# The Young's modulus of crystals that contain arsenic and the search for a given value

I searched 13 crystals that contain arsenic for a Young's modulus of 112 GPa, allowing 2 GPa. The calculations were made with PET-MAD-S 1.6 in UPET 0.3.1, one candidate after another.

Earlier calculations provide the mean nearest-neighbour distance for all of the candidates, which I list here.

```
candidate      structure  mean nearest-neighbour distance (Å)
Al2AsP             P-4m2                               2.4038
Al2InAs3            P3m1                               2.4817
Ga2In4Sb3As2P         C2                               2.5519
Ga2In4Sb3AsP2         P1                               2.5303
In2AsP             I-42d                               2.5807
AlAs           NiAs type                               2.6314
Sr2Ag2PbAs         P-6m2                               2.9428
AlGa2As2N           P3m1                               2.1969
LaAs           rock salt                               3.0766
AlGa7Sb2As5P          Pm                               2.4553
ZnSnSbAs             R3m                               2.5972
ZnCdSn2As4           I-4                               2.5330
Ga4In4Sb7As           Pm                               2.6840
```

In earlier results for crystals that contain arsenic, the mean nearest-neighbour distances and Young's moduli mostly move in opposite directions, a larger mean nearest-neighbour distance going with a lower Young's modulus. I used this when choosing among the candidates.

For AlGa7Sb2As5P, the first candidate, the result was 95 GPa. The result being too low, the next candidate was AlGa2As2N, which has a smaller mean nearest-neighbour distance (2.1969 Å). It gave 111 GPa. This is the crystal I was looking for, so the search ends here.